Screening crystals that contain molybdenum by longitudinal speed of sound

Which of 13 crystals that contain molybdenum has a longitudinal speed of sound of 8.553 km/s, within 0.080 km/s? The longitudinal speed of sound is calculated one candidate at a time with PBEsol in the unnamed code. The following table gives the mean nearest-neighbour distance of every candidate. The values come from earlier calculations.

| candidate | structure | mean nearest-neighbour distance (Å) |
|---|---|---|
| MoSiGe | Fdd2 | 2.5792 |
| V3MoSi2 | Fmm2 | 2.4576 |
| Mo4C3 | Cmmm | 2.1300 |
| NbMo3 | P4/mmm | 2.7375 |
| NbCo6Mo | P4/mmm | 2.5065 |
| TaW2Mo | Heusler | 2.7488 |
| TaMo7 | P4/mmm | 2.7197 |
| TaWMo2N4 | Pmm2 | 2.1604 |
| WMoSi4 | Cmmm | 2.5872 |
| MoB2 | P6/mmm | 1.9589 |
| W2MoSi6 | C2/m | 2.5909 |
| TaMoN2 | Pmm2 | 2.1840 |
| Mo3AsP2 | P-62c | 2.4541 |

Earlier results for crystals that contain molybdenum show that those with a larger mean nearest-neighbour distance mostly have a lower longitudinal speed of sound. This guides the choice.

First candidate: MoSiGe. Result: 6.508 km/s.

This is too low. A crystal with a smaller mean nearest-neighbour distance is next: MoB2, with 1.9589 Å. It gives 8.580 km/s.

This meets the target of 8.553 km/s. The search ends here.